### Which pressure puts the mean nearest-neighbour distance of RbPbI2Br (P4/mmm) where I want it

Question for this entry: at which pressure does the mean nearest-neighbour distance of RbPbI2Br (P4/mmm) come to 3.14 Å (within 0.01 Å)? I answer it with PBEsol runs in the unnamed plane-wave code. Runs are possible at 0, 1, 2, 3 and 4 GPa and at no other setting.

I started at 0 GPa and got 3.27 Å.

Result is too high. From physics, pressure usually brings the atoms closer together. Next I ran 2 GPa, and it gave 3.18 Å.

A straight line through the last two runs reaches the target at about 2.9 GPa. The nearest setting available is 3 GPa, which gives 3.15 Å.

Close enough to 3.14 Å. Search done.